## Which biaxial strain in the (001) plane gives V2ZnO6 (C2/m) the minimum direct gap we want

For V2ZnO6 (C2/m), I look for the biaxial strain in the (001) plane at which the minimum direct gap comes to 2.526 eV, within 0.007 eV, using r2SCAN in VASP 6.6.1. The available runs cover -2.4, -1.6, -0.8 and 0 %, with nothing in between.

At −2.4 %, the first run comes out at 2.636 eV.

The first run was made at an extreme of the available settings, and the value obtained was too high. Only the settings on one side therefore remain, and −1.6 % is taken next. It gives 2.590 eV.

Drawing a straight line through the last two results, I expect the target near −0.49 %. I run the nearest available setting, −0.8 %, and get 2.543 eV.

The step helps but falls short, so 0 % is next. It gives 2.510 eV.

Although 2.526 eV falls between the results for the neighbouring settings −0.8 % and 0 %, neither of them comes within the tolerance, so the search ends without a match. Of the two, 0 % comes closest with 2.510 eV, and interpolating linearly between them puts the target near −0.39 %.